For AlBAs2 (R3m), which biaxial strain in the (0001) plane gives a minimum direct gap of 0.60 eV? Within 0.01 eV is close enough. Calculations with PBEsol in VASP will tell. Bear in mind that the runs are limited to -1, 0, +1 and +2 %.

At 0 %, the starting point, the value is 0.53 eV. That is too low. A second point is needed to see the trend. At +1 % the value is 0.45 eV. From the last two runs, a linear estimate gives roughly -0.9 %. The closest setting we can use is -1 %. There the value is 0.60 eV. The result of 0.60 eV at -1 % is within tolerance. That took three runs in all.